Determination of the biaxial strain in the (0001) plane at which MoSeS (P3m1) attains a specified mean nearest-neighbour distance

A value of the biaxial strain in the (0001) plane is sought for which MoSeS (P3m1) has a mean nearest-neighbour distance of 2.4506 Å, within 0.0005 Å. The mean nearest-neighbour distance is calculated with PBE+D3(BJ) using VASP. The available settings are restricted to -0.5, 0, +0.5 and +1 %.

A first calculation is made at +0.5 %, with the result 2.4573 Å.

The current value being too high, the next setting is taken on the side indicated by the fact that stretching a crystal usually moves its atoms apart. At 0 %, 2.4540 Å is found.

From a straight line through the two latest points, the target is expected at about -0.52 %. A run at -0.5 %, the nearest possible setting, gives 2.4507 Å.

With this result inside the tolerance, the search is complete after three runs.

In the table below, each run is given in the order in which it was performed.

| strain (%) | mean nearest-neighbour distance (Å) |
|---|---|
| 0.5 | 2.4573 |
| 0 | 2.4540 |
| -0.5 | 2.4507 |